This section traces a search for the biaxial strain in the (11-20) plane at which the mean nearest-neighbour distance of Cd4Hg2Se5S (P3m1) equals 2.6490 Å, within 0.0008 Å, based on PBE+D3 calculations performed in CP2K. Calculations are available only at the following settings: -0.8, 0, +0.8 and +1.6 %.

The search opens with a run at −0.8 %, which gives 2.6323 Å. The current value is too low, and the physics offers a clear guide here: stretching a crystal usually moves its atoms apart. Following this, the search turns to +0.8 %, where the value is 2.6433 Å. The last two runs, joined by a straight line, point to roughly +1.63 %. At +1.6 %, the closest setting available, the value is 2.6489 Å. With the result now inside the tolerance, the search ends. It required three runs in all.